Finding the biaxial strain in the (001) plane at which CaCdCo4O8 (F-43m) reaches a given volume per atom

The task is to find the biaxial strain in the (001) plane at which CaCdCo4O8 (F-43m) has a volume per atom of 10.73 Å³, within 0.01 Å³. For this, calculations are made with PBE in Quantum ESPRESSO 7.5. The choice of settings is limited, since a run can be set up only at -2, -1, 0, +1 and +2 %.

At +1 %, the first run gives 10.89 Å³. So far the result is too high. It is known that stretching a crystal usually gives it more volume. Accordingly, -1 % is tried next, and 10.80 Å³ is obtained. The next setting is found with a straight line through the last two runs, which meets the target at about -2.6 %. At -2 %, the nearest setting available, a value of 10.73 Å³ is obtained. The result is close enough to the target, 10.73 Å³, and no further runs are needed. In total, three runs were made.

All runs described above are listed in the table below, in the order in which they were made.

| strain (%) | volume per atom (Å³) |
|---|---|
| 1 | 10.89 |
| -1 | 10.80 |
| -2 | 10.73 |